Which of the crystals of space group P2/m reaches the wanted maximum zone-centre phonon frequency without LO shift

Among 11 crystals of space group P2/m, the aim is to find a crystal with a maximum zone-centre phonon frequency without LO shift of 588.7 cm⁻¹, within 10.0 cm⁻¹. Each candidate is calculated in turn, using GFN1-xTB in tblite.

Each candidate's mean nearest-neighbour distance has been calculated before, and the table below summarizes these results.

```json
[
  {"candidate": "Ge3Sn", "mean nearest-neighbour distance (Å)": 2.497},
  {"candidate": "Ti6CN5", "mean nearest-neighbour distance (Å)": 2.084},
  {"candidate": "SiGe3", "mean nearest-neighbour distance (Å)": 2.472},
  {"candidate": "HfTi7N8", "mean nearest-neighbour distance (Å)": 2.070},
  {"candidate": "NbMoS4", "mean nearest-neighbour distance (Å)": 2.423},
  {"candidate": "TaW7", "mean nearest-neighbour distance (Å)": 2.762},
  {"candidate": "Si5Sn", "mean nearest-neighbour distance (Å)": 2.427},
  {"candidate": "Ti7MoN8", "mean nearest-neighbour distance (Å)": 2.045},
  {"candidate": "HfTi5N6", "mean nearest-neighbour distance (Å)": 2.056},
  {"candidate": "IrRu3O8", "mean nearest-neighbour distance (Å)": 1.899},
  {"candidate": "Si3Ge", "mean nearest-neighbour distance (Å)": 2.431}
]
```

Earlier results for crystals of space group P2/m indicate that a larger mean nearest-neighbour distance mostly goes with a lower maximum zone-centre phonon frequency without LO shift, and the workflow uses this to choose among the candidates.

Starting the search, Si3Ge is calculated first and gives 443.2 cm⁻¹.

The result falls short of the target, so the search moves to Ti7MoN8, whose mean nearest-neighbour distance of 2.045 Å is smaller. It gives 439.4 cm⁻¹.

Contrary to the rule of thumb, Ti7MoN8 lands further from the target, so the mean nearest-neighbour distance cannot be the only factor. The search goes on. With the last result too low, IrRu3O8 is chosen next for its smaller mean nearest-neighbour distance of 1.899 Å. Its calculation gives 585.9 cm⁻¹.

The result matches the target of 588.7 cm⁻¹ within the tolerance, so the search stops with this crystal.